Which of 8 indium vacancies has a defect formation energy of 5.0 eV, within 0.2 eV? I calculated the defect formation energy with SevenNet-l3i5 in SevenNet, one candidate at a time.

I started from earlier calculations, which provide the outward shift of the neighbours of every candidate, as listed below.

| candidate | crystal structure | defect | mean outward shift of neighbours (Å) |
|---|---|---|---|
| AlGaIn4As6 | Cm | In vacancy (site 2 of 2), cell of 35 atoms | -0.323 |
| In3AsP2 | P3m1 | In vacancy (next to 1 As and 3 P), cell of 23 atoms | -0.222 |
| Al2In2AsP3 | R3m | In vacancy (next to 4 P), cell of 31 atoms | -0.257 |
| Al2InN3 | P3m1 | In vacancy (site 2 of 2), cell of 35 atoms | 0.043 |
| AlIn2N3 | P3m1 | In vacancy (site 3 of 4), cell of 35 atoms | 0.149 |
| InAgSe2 | I-42d | In vacancy, cell of 31 atoms | -0.281 |
| GaInO3 | R-3 | In vacancy, cell of 39 atoms | 0.118 |
| Al2GaInO6 | R3 | In vacancy, cell of 39 atoms | 0.077 |

Earlier results offer a useful hint for indium vacancies. Those with a larger outward shift of the neighbours mostly also have a higher defect formation energy, so I chose with that in mind.

First up is the In vacancy in Al2In2AsP3, with a defect formation energy of 3.1 eV. That is too low, so next comes a crystal with a larger outward shift of the neighbours: the In vacancy in Al2InN3, with 0.043 Å. It gives 4.9 eV. So this is the crystal the search was meant to find.